Target: band gap of 1.105 eV for InAlSb2 (I-42d), within 0.030 eV. Setting to vary: biaxial strain in the (001) plane. Calculations with GLLB-SC in GPAW 26.7.0. Before these runs, all structures were relaxed with PBEsol. Settings are limited to 0, +1, +2 and +3 %. Other values cannot be run.

First run at 0 %: 1.299 eV.

The first run used the setting at one end of the range. Its value was too high. Only settings on one side are left, so +1 % is next. It gives 1.121 eV.

That is within the tolerance. We stop here.